At what biaxial strain in the (0001) plane does the volume per atom of BeCdSeS (P3m1) reach 19.794 Å³, to within 0.050 Å³? This question is addressed here by calculations with PBEsol in GPAW 26.7.0. The set of settings at which calculations were possible is limited to -3.6, -2.4, -1.2 and 0 %.

At 0 %, the initial run yields 20.505 Å³. At this stage the result is too high. It is known that stretching a crystal usually gives it more volume, and the search therefore moves to -2.4 %. This setting gives 19.783 Å³. This value meets the target of 19.794 Å³ within the tolerance, so no further runs are required. An interpolation between the runs places the exact value of 19.794 Å³ at approximately -2.36 %.